We wish to determine the strain along [11-20] under uniaxial stress for which CoCu2Pt2 (R3m) has a volume per atom of 13.27 Å³, allowing a tolerance of 0.02 Å³. Each trial is a calculation with PET-OMat-S, carried out in UPET. Only the settings -3, -1.5, 0, +1.5 and +3 % may be used for runs. Intermediate values are not accessible.

Starting at 0 %, we obtain 13.44 Å³.

We know from physics that stretching a crystal usually gives it more volume. With the present value too high, the appropriate next setting is −3 %, and the calculation there gives 13.27 Å³.

The result is within the tolerance, so the target of 13.27 Å³ is met and no further runs are needed.